Matching an effective electron mass specification within crystals of three elements

Question: which of 9 crystals of three elements has an effective electron mass of 0.63 mₑ, within 0.02 mₑ? The effective electron mass is calculated for one candidate at a time with r2SCAN in the unnamed code.

The table below lists the minimum direct gap of each candidate, taken from earlier calculations.

| candidate | minimum direct gap (eV) |
|---|---|
| MgHfF6 (R-3) | 8.370 |
| TaGaO4 (P2/c) | 4.287 |
| Li2SiO3 (Cmc2_1) | 6.374 |
| In2CdTe4 (I-4) | 1.353 |
| SrHfO3 (P6_3/mmc) | 4.307 |
| PbSb2O6 (P-31m) | 2.997 |
| HfGeO4 (P-42_1m) | 3.264 |
| YGaN2 (R-3m) | 2.370 |
| WPbO4 (I4_1/amd) | 4.018 |

Earlier results for crystals of three elements show that those with a larger minimum direct gap mostly have a larger effective electron mass. This guides the choice of candidates.

1. The first candidate is Li2SiO3, and its effective electron mass comes out as 0.56 mₑ.
2. The value is below target. A larger minimum direct gap should help, so MgHfF6 (minimum direct gap 8.370 eV) was run next and gives 0.62 mₑ.

This is the crystal the search was looking for, so it ends here.